The aim is to find which of 11 crystals that contain tin has a maximum zone-centre phonon frequency without LO shift of 158.18 cm⁻¹, within 30.00 cm⁻¹. The maximum zone-centre phonon frequency without LO shift is calculated for one candidate at a time with PET-MAD-S 1.6 in UPET 0.3.1.

The table lists the volume per atom of each candidate, taken from earlier calculations.

| candidate | volume per atom (Å³) |
|---|---|
| Cu6SnPb (Pmm2) | 14.67 |
| Ge2SnN4 (Imma) | 11.03 |
| GeSn (zinc blende) | 29.08 |
| SnPb2Se3 (Immm) | 28.92 |
| Cu2AgSn (Heusler) | 15.66 |
| Ca2Sn5Pb (Pmmm) | 27.15 |
| Ge3Sn3N8 (Pm) | 14.49 |
| Cu4SnAs4 (P-43m) | 20.47 |
| ZnSn5BiAsP2 (Amm2) | 27.40 |
| InCu3Ag2Sn2 (Pm) | 17.89 |
| Al2WSnO8 (Cm) | 11.82 |

The candidates are crystals that contain tin. For such crystals that contain tin, earlier results link a larger volume per atom with a lower maximum zone-centre phonon frequency without LO shift in most cases. The choice relies on this link.

The first calculation, for InCu3Ag2Sn2, yields a maximum zone-centre phonon frequency without LO shift of 197.71 cm⁻¹. The value exceeds the target, so the search moves to a larger volume per atom. Cu4SnAs4, at 20.47 Å³, gives 262.73 cm⁻¹. Contrary to the expected trend, Cu4SnAs4 moved the value away from the target. The volume per atom is therefore not the only factor, and the search goes on. To bring the value down, Ca2Sn5Pb is calculated next, with a larger volume per atom of 27.15 Å³. It yields 175.86 cm⁻¹. This crystal meets the target, which ends the search.